Tuning the volume per atom of NbN (NiAs type) through the biaxial strain in the (0001) plane

This search targets a volume per atom of 10.89 Å³ (within 0.02 Å³) for NbN (NiAs type) by varying the biaxial strain in the (0001) plane. All runs use PBE in SIESTA 5.4.2. Only the settings -1, -0.5, 0, +0.5 and +1 % could be computed, so the answer has to be chosen from among them.

My first run, at 0 %, gives 10.81 Å³. At this point my result was too low. It is known that stretching a crystal usually gives it more volume, so the next setting I chose was +1 %, and it yielded 10.97 Å³. Drawing a straight line through the two most recent results, I place the target at about +0.50 %. The calculation at +0.5 %, the closest setting available, yields 10.89 Å³. The result agrees with 10.89 Å³ within the tolerance, which concluded the search. In total I made three runs.